**Screening of crystals that contain scandium for a target elastic constant C11**

Calculations with PET-OMat-S in UPET 0.3.1 are made, candidate by candidate, to find which of 14 crystals that contain scandium reaches an elastic constant C11 of 186 GPa within 10 GPa.

The table below lists the mean nearest-neighbour distance of each candidate, taken from earlier calculations.

```
candidate,mean nearest-neighbour distance (Å)
ScCrInC (P-6m2),2.336
Sc2GaN3 (I4/mmm),2.165
MgSc4MnSe8 (F-43m),2.602
YSc3InN5 (R3m),2.299
ScIn5N6 (P-4m2),2.168
Sc3Al3Ga2Ru (P-62m),2.677
Sc5AlN6 (P31m),2.065
Li6LaSc (R-3m),2.928
Y4MgScIr2 (R-3m),3.059
YScPb (I4/mmm),3.145
Sc2TaNbN4 (P-6m2),2.217
ScVC2 (R-3m),2.154
Sc2Pd3Ru3C2 (P-4m2),2.228
ScHfMn4 (F-43m),2.597
```

Among crystals that contain scandium, a larger mean nearest-neighbour distance has mostly gone with a lower elastic constant C11 in earlier results. The choice of candidate is guided by this. Calculation of the first candidate, Y4MgScIr2, yields 110 GPa. As the last value lies below the target, Li6LaSc, with a smaller mean nearest-neighbour distance of 2.928 Å, follows. It yields 27 GPa. A step away from the target is seen for Li6LaSc, against the rule of thumb. The mean nearest-neighbour distance is thus not all that matters. The search is resumed. A smaller mean nearest-neighbour distance is sought because the last value is too low. The candidate ScHfMn4 (2.597 Å) is taken and gives 179 GPa. The crystal sought is thereby found, and no further candidates are examined.